The question is at which strain along [110] under uniaxial stress the volume per atom of YInN2 (P4/mmm) reaches 13.609 Å³, within 0.010 Å³. I approached it with PET-MAD-S 1.6 calculations in UPET. Runs are possible at -2, -1, 0, +1 and +2 % and at no other settings.

At 0 %, the calculation gives 13.744 Å³. Because stretching a crystal usually gives it more volume, and the current value is too high, the appropriate next step is -1 %. The run there gives 13.675 Å³. Linearly, the target would be reached at about -2.0 %. The nearest setting available is -2 %, and it yields 13.609 Å³. That is close enough to the target of 13.609 Å³, and the search concludes after three runs.

For completeness, the runs are listed here in the order in which they were done.

```
strain (%)  volume per atom (Å³)
0                         13.744
-1                        13.675
-2                        13.609
```